**Biaxial strain in the (001) plane as a control on the mean nearest-neighbour distance of Al5InP6 (C222)**

Using PBEsol in VASP 6.6.1, we look for the biaxial strain in the (001) plane that brings the mean nearest-neighbour distance of Al5InP6 (C222) to 2.376 Å, within 0.001 Å. Here the calculation accepts only a few settings, namely -2.25, -1.5, -0.75 and 0 %.

Our first setting is −2.25 %. It gives 2.365 Å. The last value is too low, and stretching a crystal usually moves its atoms apart. So we step to −1.5 %, where the calculation returns 2.370 Å. A straight line through the last two runs reaches the target at about −0.60 %. The nearest available setting is −0.75 %, which gives 2.376 Å. This is within the tolerance, so the search stops here.